Among 15 crystals that contain titanium, one with a density of 9.4 g/cm³, within 0.2 g/cm³, is sought. Candidates are calculated one at a time with PBEsol in VASP 6.6.1. Already known for each candidate is the mean atomic mass, listed as follows.

```
candidate,mean atomic mass (u)
TiCrC2 (R-3m),31.0
Zr3Ti3C2N4 (Cm),41.4
TiTaPb2O6 (I4/m),73.9
HfTiO4 (I4_1/amd),48.4
BaTiPb2O6 (P4mm),69.6
Ti2Pt2SiGe (R3m),97.8
TiInCu2 (Heusler),72.4
Ti5SeS3 (Cm),46.1
Ti2Si3Ge (P2/c),42.1
ZrTiMo2N4 (Pmm2),48.4
Ti4CrN3 (P6_3/mmc),35.7
Hf3TiS8 (Cmmm),70.0
Ti2CoAuGe2 (Pmn2_1),82.8
Hf3Ti2WN6 (Pm),74.9
Ca2TiBiO6 (Fm-3m),43.3
```

For crystals that contain titanium, earlier results show that a higher mean atomic mass mostly goes with a higher density, and this guides the choice. First, Zr3Ti3C2N4 is calculated, giving 6.3 g/cm³. The result is too low, which points to a higher mean atomic mass. The next candidate is therefore Hf3TiS8, with a mean atomic mass of 70.0 u, and it gives 6.2 g/cm³. Against expectation from the mean atomic mass, the result for Hf3TiS8 lies further from the target. Further candidates follow. Since the result is too low, Ti2CoAuGe2 is taken next, with its higher mean atomic mass of 82.8 u. It gives 9.3 g/cm³. The result meets the target of 9.4 g/cm³ within the tolerance, so this is the crystal sought.